This section asks one question. What strain along [1-100] under uniaxial stress gives W2TeS3 (P3m1) a band gap of 0.49 eV, within 0.01 eV? Runs with revPBE in PySCF 2.15.1 settle it. The crystal structures had been relaxed with PBE+D3(BJ) before these calculations. The calculations can be done at -3.6, -2.4, -1.2 and 0 % only.

The first run, at -3.6 %, gives 0.64 eV.

The search started from an extreme setting. That run gave a value that was too high. All remaining settings therefore lie on one side. The next choice was -1.2 %, which gave 0.60 eV.

The step helped but was too small. Going on to 0 % gives 0.49 eV.

This is close enough to the target of 0.49 eV. The search stops here.